Calculations with G0W0@PBE in ABINIT are used to determine the pressure at which MgO (rock salt) reaches a minimum direct gap of 7.753 eV, allowing a deviation of 0.020 eV. The calculations start from crystal structures that had already been relaxed with r2SCAN. Calculations are available only at 0, 1.5, 3, 4.5 and 6 GPa, so the answer can be given only in terms of these settings.

A first calculation at 0 GPa gives a value of 7.346 eV. The opening run used a setting at the limit of the range, and its value turned out to be too low. This left only one side of the range open, so the search moved on to 3 GPa, where the value was 7.550 eV. From a straight line through the last two results, the target should be reached at about 6.0 GPa, and the run at the nearest available setting, 6 GPa, yields 7.752 eV. This lies within the tolerance of the target, and the search therefore ends here.